At which biaxial strain in the (0001) plane does the mean nearest-neighbour distance of FeCoSi4 (R-3m) reach 2.3286 Å, within 0.0006 Å? PBE calculations in CP2K 2026.2 answer this. The accessible settings are limited to -2.4, -1.2, 0, +1.2 and +2.4 %.

The search starts at +2.4 %, which gives 2.3298 Å. The current value is too high, and stretching a crystal usually moves its atoms apart. This points to 0 % as the next setting. It gives 2.3258 Å.

By a linear estimate the target lies at about +1.7 %. The run at +1.2 %, the nearest setting, gives 2.3283 Å. This matches the target within the tolerance. The search ends here, after three runs.